**Finding the biaxial strain in the (010) plane that gives Ge2SnO6 (C2) a chosen strain normal to the plane**

For Ge2SnO6 (C2), the strain normal to the plane should reach 1.269 %, give or take 0.100 %. The setting varied is the biaxial strain in the (010) plane, and each run uses PBEsol in GPAW 26.7.0. Runs are available only at the following settings: -2, -1, +1 and +2 %.

The search starts at +2 %, which gives −1.344 %.
So far the result is too low. It is known that a crystal that is stretched in a plane usually gets thinner across it, which points the search toward +1 %. That run gives −0.659 %.
Drawing a straight line through the last two results puts the target near −1.8 %. The closest setting on offer is −2 %, and it gives 1.204 %.
This meets the target: −2 %, with 1.204 %.